# Finding a crystal with a chosen mean nearest-neighbour distance among crystals of space group P6_3/mmc

For a set of 9 crystals of space group P6_3/mmc, the task is to find one with a mean nearest-neighbour distance of 3.23 Å, within 0.08 Å. Candidates are calculated one by one with PBE+D3 in CP2K. Each candidate's mean atomic mass is known in advance and is given in the following table.

| candidate | mean atomic mass (u) |
|---|---|
| NaS | 27.5 |
| GaInTe3 | 113.5 |
| AlAgO2 | 41.7 |
| GaAgO2 | 52.4 |
| SrCa3 | 52.0 |
| GaInO3 | 46.5 |
| Cs3Sb | 130.1 |
| SrO | 51.8 |
| GaInSe3 | 84.3 |

The next candidate was chosen using a trend from earlier results for crystals of space group P6_3/mmc: a higher mean atomic mass mostly goes with a larger mean nearest-neighbour distance. The first calculation, for AlAgO2, gives 1.97 Å. Since the value is too low, the next candidate is GaInTe3, with a higher mean atomic mass of 113.5 u. Its result is 2.84 Å. The value lies below the target. The next candidate, Cs3Sb, has a higher mean atomic mass of 130.1 u and gives 3.89 Å. From the results so far and the rule that guided the search, the wanted crystal should have a mean atomic mass between 113.5 u and 130.1 u. None of the untried candidates lies in this range. The closest result was that of GaInTe3, with 2.84 Å.